# Which of the crystals that contain molybdenum has the density of states near the Fermi level we are after?

The search is for one of 15 crystals that contain molybdenum with a density of states near the Fermi level of 0.441 states/eV per atom, give or take 0.020 states/eV per atom. Each candidate is calculated in turn with PBE in CP2K 2026.2. Before these calculations, the structures had been relaxed with PBEsol. Each candidate's mean atomic mass is known in advance, as the table shows:

| candidate | structure | mean atomic mass (u) |
|---|---|---|
| TaNbW2Mo2 | Amm2 | 139 |
| TiMo3N4 | P-6m2 | 49 |
| AlPtMo6 | Pm-3 | 100 |
| ScGa2Mo | Pmm2 | 70 |
| TaMoC2 | P-6m2 | 75 |
| CrMo3N4 | P-6m2 | 49 |
| Zr2MoN3 | P-3m1 | 53 |
| CoAgMo6 | Pm-3 | 93 |
| TaWMoN3 | P-6 | 84 |
| TaMo3N4 | P-6m2 | 66 |
| MoP4 | C2/c | 44 |
| SrMoSO2 | P4/mmm | 50 |
| WMo | Imma | 140 |
| TaMoC2 | P4/mmm | 75 |
| Ca2TiMoO6 | P4/mmm | 32 |

The choice is guided by a pattern seen earlier in crystals that contain molybdenum. Those whose mean atomic mass is higher mostly have a higher density of states near the Fermi level.

1. The first candidate is Ca2TiMoO6, with a density of states near the Fermi level of 0.238 states/eV per atom.
2. The result is below the target, so we turn to a crystal with a higher mean atomic mass, namely Zr2MoN3 (53 u), which gives 0.482 states/eV per atom.
3. The value lies above the target. A crystal with a lower mean atomic mass should help, so TiMo3N4 (49 u) is next, giving 0.446 states/eV per atom.

That settles it: this crystal is the one we were after.